The question addressed was which of 12 crystals that contain calcium attains an elastic constant C33 of 512.92 GPa, within 7.00 GPa. The elastic constant C33 was calculated successively for single candidates, using CHGNet 0.3.0 with the chgnet package. For each candidate, the mean nearest-neighbour distance was determined in earlier calculations. These values are listed in the following table.

```
candidate           mean nearest-neighbour distance (Å)
CaCuO2 (P4/mmm)                                   2.081
CaNi5 (P6/mmm)                                    2.490
Ca2TiGeO6 (P4/mmm)                                2.055
CaZn5 (P6/mmm)                                    2.711
Ca3TiCoO6 (R-3c)                                  2.092
CaCu5 (P6/mmm)                                    2.570
Ca2VGeO6 (P4/mmm)                                 2.050
BaCaMn2O6 (P4/mmm)                                2.110
CaPd5 (P6/mmm)                                    2.767
CaCdO2 (P4/mmm)                                   2.283
CaCoCO2 (P4/mmm)                                  2.002
SrCaAl2O6 (P4/mmm)                                2.051
```

Among crystals that contain calcium, a larger mean nearest-neighbour distance has mostly been found together with a lower elastic constant C33 in earlier results. The choice of the next candidate is guided by this.

CaCdO2 was calculated first, yielding an elastic constant C33 of 132.25 GPa.

The value falls short of the target. Accordingly, CaCoCO2, whose mean nearest-neighbour distance is smaller at 2.002 Å, was calculated next and yielded 514.61 GPa.

This crystal meets the tolerance and is recorded as the result of the search, which required two runs.